### Crystals of space group Fm-3m: search by bulk modulus

The task is to find, among 14 crystals of space group Fm-3m, one with a bulk modulus within 7.00 GPa of 85.13 GPa. Each candidate requires a separate r2SCAN calculation in GPAW. For each candidate, the formation energy is available from earlier calculations. The values are these:

| candidate | formation energy (eV/atom) |
|---|---|
| SrYPb6 | −0.4274 |
| Rh7W | −0.1007 |
| Cd6Mo | 0.1223 |
| Cs2PtI6 | −1.1383 |
| HfTiBr6 | −1.4700 |
| Cs2AgBiBr6 | −1.4258 |
| Cu7W | 0.3593 |
| Rb2PtCl6 | −1.4892 |
| HfTiCl6 | −1.8710 |
| K2PtCl6 | −1.4563 |
| Rb2PtI6 | −1.0835 |
| AlCu3 | −0.1824 |
| Rb2PbCl6 | −1.5760 |
| Cs3Bi | −0.4981 |

The choice is guided by earlier results for crystals of space group Fm-3m, in which a higher formation energy was mostly accompanied by a higher bulk modulus.

Starting with HfTiBr6, the calculated bulk modulus is 34.44 GPa. Since the value lies below the target, Rb2PtI6 is chosen for its higher formation energy of −1.0835 eV/atom. It yields 12.07 GPa. The result for Rb2PtI6 does not follow the rule of thumb and moves away from the target. The formation energy alone does not govern the outcome. The search continues. Since the value lies below the target, Cs3Bi is chosen for its higher formation energy of −0.4981 eV/atom. It yields 10.37 GPa. The result for Cs3Bi runs counter to the expected trend and moves away from the target, which shows that more than the formation energy is involved. Further candidates are calculated. Since the value lies below the target, Cd6Mo is chosen for its higher formation energy of 0.1223 eV/atom. It yields 82.03 GPa. The tolerance is met, and this crystal is the one looked for. The search took four runs.